Using Quantum ESPRESSO 7.5 with PBEsol, I went through 10 crystals that contain aluminium one at a time to find one with an electronic permittivity of 8.347, within 0.300.

We already have the band gap for all candidates from earlier calculations:

| candidate | structure | band gap (eV) |
|---|---|---|
| AlSb | zinc blende | 1.1 |
| Al4AsP3 | P-4m2 | 1.3 |
| Al6SbAs4P | Cm | 1.1 |
| AlGa2N3 | I-4m2 | 2.4 |
| AlBO3 | R-3c | 5.8 |
| AlGa3O6 | R3 | 3.3 |
| ZnAl2Se4 | spinel | 1.5 |
| AlAuS2 | R-3m | 1.4 |
| AlHO2 | Pmn2_1 | 6.0 |
| Cs2AlAgF6 | Fm-3m | 3.4 |

Past results on crystals that contain aluminium point one way. A larger band gap usually comes with a lower electronic permittivity, and that helps decide what to try.

Starting with Al4AsP3, the calculated electronic permittivity is 8.659. The result is above the target, so the next candidate should have a larger band gap. ZnAl2Se4 has 1.5 eV and comes out at 8.255. That is the one. Finished after two runs.